Finding the strain along [001] under uniaxial stress that gives ZrTi3O8 (C222) a desired band gap

The question here is at which strain along [001] under uniaxial stress the band gap of ZrTi3O8 (C222) reaches 2.138 eV, within 0.009 eV. Calculations with PBEsol in VASP are used to answer it. Calculations are available only at the following settings: -3, -1.5, 0, +1.5 and +3 %.

The search opens with a run at −3 %, which gives 2.319 eV. Starting at the limit of the range, the first run gave too high a value. The remaining settings all lie on one side of it. Of these, −1.5 % comes next. Its run gives 2.282 eV. Following a straight line through the previous two results leads to about +4.3 %, so the next run is at +3 %. It gives 2.139 eV. This is within the tolerance, so the search ends here after three runs.